### Screening crystals that contain hafnium for a target density

The aim is to find which of 13 crystals that contain hafnium has a density of 6.845 g/cm³, within 0.300 g/cm³. The density is calculated with revTPSS in VASP, one candidate at a time. Known values of the mean atomic mass for the candidates:

| candidate | structure | mean atomic mass (u) |
|---|---|---|
| HfSiSn2O8 | Cmmm | 47.67 |
| Sc2HfGeO7 | Cm | 41.18 |
| ZrHfSi2O8 | I-4 | 37.82 |
| HfO2 | I4_1/amd | 70.16 |
| Hf2CN | P4/mmm | 95.75 |
| ZrHfN2 | P4/mmm | 74.43 |
| HfWSi | Ima2 | 130.14 |
| ZrHfGe2O8 | I-4 | 45.25 |
| Hf3C2N | C2/m | 95.58 |
| HfNbC2 | P4/mmm | 73.85 |
| HfWSiC | R3m | 100.61 |
| HfSnO4 | I4_1/a | 60.20 |
| Hf2GeSnO8 | Immm | 56.36 |

In crystals that contain hafnium, earlier results link a higher mean atomic mass mostly to a higher density. This trend guides which candidate comes next. The density of Hf2CN, the first candidate, comes out as 13.362 g/cm³. This is too high, so a crystal with a lower mean atomic mass is next: Sc2HfGeO7, at 41.18 u. It gives 4.968 g/cm³. A straight line through the last two results puts the target at a mean atomic mass of about 53.38 u. Of those left, Hf2GeSnO8 comes nearest (56.36 u) and gives 7.957 g/cm³. By a straight line through the two latest results, the target lies near a mean atomic mass of 50.71 u. HfSiSn2O8, at 47.67 u, is nearest and gives 7.035 g/cm³. With the target of 6.845 g/cm³ met within tolerance, this crystal ends the search. In total, four runs were made.